For CdZnS2 (P-4m2), the question is which biaxial strain in the (001) plane gives a maximum zone-centre phonon frequency without LO shift of 302.98 cm⁻¹, with a tolerance of 1.00 cm⁻¹. The runs use PBE in VASP 6.6.1. Calculations are available only at -4.5, -3, -1.5 and 0 %.

At 0 %, the first calculation gives 292.23 cm⁻¹. The search began at the end of the range of settings, where the result came out too low. This leaves settings on one side only. With -3 % the calculation gives 305.54 cm⁻¹. The results at -3 % and 0 % bracket the target. The next setting, -1.5 %, lies between them and gives 298.50 cm⁻¹. The search ends without a match. Between -3 % and -1.5 %, two adjacent settings, the result crosses the target of 302.98 cm⁻¹, although neither comes within the tolerance. Of the two, -3 % comes closest with 305.54 cm⁻¹. Interpolating linearly gives a setting of about -2.5 %.